**Finding the biaxial strain in the (001) plane that gives WMo2 (C2/m) a chosen density**

To find the biaxial strain in the (001) plane at which WMo2 (C2/m) has a density of 13.178 g/cm³ within 0.030 g/cm³, runs at several settings are calculated with PBEsol in GPAW. Calculations are available only at -2, -1, 0, +1 and +2 %.

At 0 %, the first calculation gives 13.468 g/cm³.

The value found up to this point is too high. Stretching a crystal usually lowers its density, so the search moves to +2 %, where the result is 13.167 g/cm³.

Since the value is now within the tolerance, no further runs are needed. The search took two runs in all.